# Tuning the lattice parameter a of ZrHf3N2 (Amm2) by pressure

Task: find the pressure at which the lattice parameter a of ZrHf3N2 (Amm2) reaches 3.171 Å, within 0.004 Å. Calculations with r2SCAN in VASP 6.6.1 answer this. The available settings are limited to 0, 5, 10, 15 and 20 GPa. No other values can be run.

Starting at 0 GPa gives 3.255 Å.

The current value is too high, and pressure usually shortens the lattice parameters. The search therefore moves to 5 GPa. The result there is 3.232 Å.

A straight line through the last two runs reaches the target near 18.3 GPa. The nearest available setting, 20 GPa, gives 3.172 Å.

With this result inside the tolerance, the search ends. It took three runs.